# The lattice parameter a of InSbTe2Se (single layer) as a function of share of Se replaced by S

At which share of Se replaced by S the lattice parameter a of InSbTe2Se (single layer) reaches 4.149 Å, within 0.002 Å, is determined below by a series of PBEsol calculations in VASP. The available runs are restricted to the settings 0, 33.3, 66.7 and 100 %.

Starting at 0 %, the calculation returns 4.176 Å.
Because the initial run was made at the extreme setting and its value was too high, the search could continue in one direction only. At 33.3 % the value is 4.163 Å.
A linear estimate from the last two runs places the target near 69 %. The closest setting available, 66.7 %, yields 4.149 Å.
This lies within the tolerance, and the search is complete after three runs.